Goal: find the strain along [100] under uniaxial stress at which the transverse strain of ZnWO4 (P2/c) reaches 0.28 %, within 0.05 %. Calculations with LDA in SIESTA answer this. Runs are possible only at -1.5, -0.75, +0.75 and +1.5 %.

Run one is at +0.75 % and gives -0.26 %.

Next run: -0.75 %, chosen because the value is too low and a crystal that is stretched in one direction usually shrinks across it. It gives 0.26 %.

Close enough to 0.28 %, and the search stops here.